# Searching crystals with the cubic perovskite structure that contain oxygen for a target density

The target is a density of 4.7 g/cm³, within 0.1 g/cm³. The candidates are 8 crystals with the cubic perovskite structure that contain oxygen. Each is calculated in turn with PBE+U in SIESTA.

The following table shows the mean atomic mass for each candidate. These values are known in advance.

```
candidate,mean atomic mass (u)
BaTiO3,46.64
CaTiO3,27.19
PbTiO3,60.61
TiGeO3,33.70
SrTiO3,36.70
SrHfO3,62.82
TiSnO3,42.91
MgTiO3,24.03
```

The choice rests on earlier results for crystals with the cubic perovskite structure that contain oxygen. There, a higher mean atomic mass mostly comes with a higher density.

The search begins with MgTiO3. It gives 3.5 g/cm³.

The result lies below the target. So we move to a higher mean atomic mass. TiGeO3, with 33.70 u, gives 4.7 g/cm³.

The result meets 4.7 g/cm³. So this crystal is the answer.